We search 11 crystals that contain oxygen for a density of 6.552 g/cm³, allowing a tolerance of 0.200 g/cm³. Each candidate is treated individually with SIESTA at the vdW-DF-cx level.

The candidates and their known mean atomic mass are listed as follows.

```
candidate            mean atomic mass (u)
BiBrO (P4/nmm)                     101.63
Nb2O5 (I4/mmm)                      37.97
CuSn3O4 (P4mm)                      60.46
RbW2O6 (Fm-3m)                      61.02
Mg2Co3O5 (I-4m2)                    30.54
GeO2 (P6_222)                       34.88
NaLaHf2O6 (Amm2)                    61.49
TiO2 (I4_1/amd)                     26.62
Ba2SrCdFe2O6 (C2/m)                 56.86
LuYO3 (R32)                         62.37
Ba2LaRuO6 (C2/m)                    61.06
```

As earlier results for crystals that contain oxygen show, candidates whose mean atomic mass is higher usually have a density that is higher as well. The search is steered by this trend.

1. We begin with LuYO3, for which the density comes out as 7.400 g/cm³.
2. This result is too high, so a crystal with a lower mean atomic mass is chosen next: Ba2SrCdFe2O6, with a mean atomic mass of 56.86 u. It gives 6.219 g/cm³.
3. A straight line through the last two results places the target at a mean atomic mass of about 58.41 u. Among the remaining candidates, CuSn3O4 (60.46 u) comes closest and gives 6.137 g/cm³.
4. For CuSn3O4, the value departed from the target against expectation, so the mean atomic mass alone does not determine the outcome. The search proceeds nonetheless. With the result too low, Ba2LaRuO6 is selected for its higher mean atomic mass (61.06 u). Its calculated value is 6.506 g/cm³.

This identifies the crystal sought, and no further candidates need to be examined.